The question addressed here is which biaxial strain in the (0001) plane brings the maximum atomic spin moment of VSnSe4 (P-3m1) to 1.35 μB, to within 0.01 μB, and it is answered by a series of PBE+D3(BJ) calculations with GPAW. Within the present set of calculations, the setting can take only the values 0, +0.75, +1.5 and +2.25 %, and values in between are not accessible.

The search opens with a run at 0 %, which gives 1.28 μB. With the first run placed at the outermost setting and its result below the target, every remaining candidate lies on one side. The next step is +1.5 %, and it gives 1.35 μB. The result therefore agrees with the target of 1.35 μB within the tolerance, and no further runs are needed.